To find the biaxial strain in the (10-10) plane at which Zr6MnTe2 (P-62m) attains an in-plane stress of 2.058 GPa, within 0.500 GPa, we performed a series of PET-OMat-S calculations with UPET. Since runs are possible only at -3, -1.5, +1.5 and +3 %, the answer is restricted to these values.

An initial calculation at -1.5 % yields -2.441 GPa.

It is known that more stretching needs more tensile stress. As the current result was too low, this pointed to +3 % as the next setting, and the run there gave 3.942 GPa.

Drawing a straight line through the last two points suggests that the target is reached at roughly +1.7 %. At the nearest available setting, +1.5 %, the calculation yields 2.108 GPa.

This is close enough to the target of 2.058 GPa to fall within the tolerance, which ended the search.

The table below lists all of the runs described above in the order in which they were performed.

```
strain (%)  in-plane stress (GPa)
-1.5                       -2.441
3                           3.942
1.5                         2.108
```